## Which of the crystals that contain zinc has the wanted minimum optical phonon frequency

The aim is to find, among 12 crystals that contain zinc, one with a minimum optical phonon frequency of 69.93 cm⁻¹, within 5.00 cm⁻¹. Candidates are calculated one at a time with LDA in VASP.

Values of the bulk modulus from earlier calculations are collected below for all candidates.

```
candidate                 bulk modulus (GPa)
KZnF3 (cubic perovskite)               96.70
Zn5TeS4 (I-4m2)                        78.18
MgZn2CdO4 (P3m1)                      137.60
ZnCdHgS3 (Imm2)                        73.09
ZnHg3Te4 (P-4m2)                       48.89
MgZnO2 (P-4m2)                        145.15
ZnCdO2 (P3m1)                         129.84
Mg2ZnO3 (P-3m1)                       186.27
Zn4Te3Se (P-43m)                       58.24
Zn4WO7 (F-43m)                        172.41
Na2Zn3Te4 (P-43m)                      37.74
Zn5TeSe4 (R3m)                         67.34
```

For crystals that contain zinc, earlier results indicate that the minimum optical phonon frequency is mostly higher where the bulk modulus is higher, which informs the choice of candidate. First, MgZn2CdO4 is calculated, giving 46.94 cm⁻¹. Too low. Next comes Zn4WO7, whose bulk modulus is higher at 172.41 GPa, and it gives 72.09 cm⁻¹. The target of 69.93 cm⁻¹ is met by Zn4WO7, with 72.09 cm⁻¹, after two runs.